Here is a search problem. For CaO (rock salt), at which share of O replaced by S does the mean nearest-neighbour distance come to 2.5477 Å within 0.0200 Å? The runs use PET-MAD-S 1.6 in UPET. For this exercise, a calculation can be done at 0, 25, 50, 75 and 100 %, but not in between or beyond these values.

Run one is at 50 % and yields 2.6672 Å.

Too high so far. To see which way the value moves, we make a second run at 0 %, which gives 2.3992 Å.

A linear estimate from the last two runs puts the target at roughly 28 %. The nearest setting we can use is 25 %, which gives 2.5463 Å.

We are within the tolerance now, and the search stops.